Finding the strain along [1-100] under uniaxial stress that gives GaIn3Te2Se2 (P3m1) a wanted band gap

We want to find the strain along [1-100] under uniaxial stress at which the band gap of GaIn3Te2Se2 (P3m1) reaches 0.564 eV, within 0.007 eV. To answer this, we run calculations with r2SCAN in VASP. Before these calculations, we relax the crystal structures with PBE+D3(BJ). We can only run the calculations at -0.5, 0, +0.5 and +1 %.

The first run, at +1 %, gives 0.474 eV.

I start at one end of the range, and the result falls short. This leaves settings on one side only. With 0 %, the value becomes 0.544 eV.

We fit a straight line to the last two runs and find the target at roughly −0.29 %. Running at −0.5 %, the nearest available setting, gives 0.577 eV.

The target of 0.564 eV lies between the results for −0.5 % and 0 %, two neighbouring settings, but neither result falls within the tolerance. The closest is −0.5 %, with 0.577 eV. A straight line between the two results reaches the target at about −0.30 %.